### Which biaxial strain in the (0001) plane gives MgI2 (R-3m) the right density

We want to find the biaxial strain in the (0001) plane at which MgI2 (R-3m) has a density of 4.572 g/cm³, give or take 0.010 g/cm³. To get there, we run r2SCAN+rVV10 in VASP 6.6.1. The runs are limited to -1.5, 0, +1.5 and +3 %, with nothing in between.

First try: 0 %, which gives 4.472 g/cm³.
So far the result is too low. The physics helps here: stretching a crystal usually lowers its density. Following that, we pick −1.5 %, which comes out at 4.571 g/cm³.
This is close enough to 4.572 g/cm³, within the tolerance, so the search is done after two runs.